## A search over the biaxial strain in its plane for a desired band gap in Si2AsP (single layer)

The question considered here is which biaxial strain in its plane brings the band gap of Si2AsP (single layer) to 1.72 eV, to within 0.02 eV. It is answered by calculations in GPAW with PBE. Runs were possible at 0, +1, +2 and +4 % only, and the discussion below is confined to these settings.

As a starting point, the calculation at +4 % gives 1.42 eV. With the initial run placed at the end of the range and its result lying below the target, every remaining candidate setting lies on a single side. Of these, +2 % is taken next, and it gives 1.62 eV. A straight line through the last two results reaches the target at about +1.0 %. The nearest available setting is +1 %, which gives 1.72 eV. As this value is within the tolerance of the target, the search is concluded, having required three runs in total.